Worked example: searching crystals of space group R3m for a target minimum direct gap

We are looking for a minimum direct gap of 0.48 eV, within 0.09 eV, among 9 crystals of space group R3m. The minimum direct gap is calculated for one crystal at a time, with r2SCAN+rVV10 in VASP.

From earlier calculations we already know the volume per atom of every candidate:

```
candidate    volume per atom (Å³)
WSe2                         20.7
ScAlN2                       12.4
ScSbTeSe2                    27.4
MgPbS2                       27.8
GeSb2Te2Se2                  28.5
ScBN2                        10.0
ScGaN2                       12.9
BiSbTe3                      34.0
HfSeS                        23.6
```

Among crystals of space group R3m, a larger volume per atom has mostly gone with a smaller minimum direct gap in earlier results, which tells us where to look.

First up is ScSbTeSe2, with a result of 0.89 eV. Since the result exceeds the target, the next candidate has a larger volume per atom. This is GeSb2Te2Se2 (28.5 Å³), which gives 0.68 eV. Too high a result points to a larger volume per atom, and BiSbTe3, at 34.0 Å³, is calculated next, yielding 0.46 eV. The result is close enough, so the search can stop here with this crystal.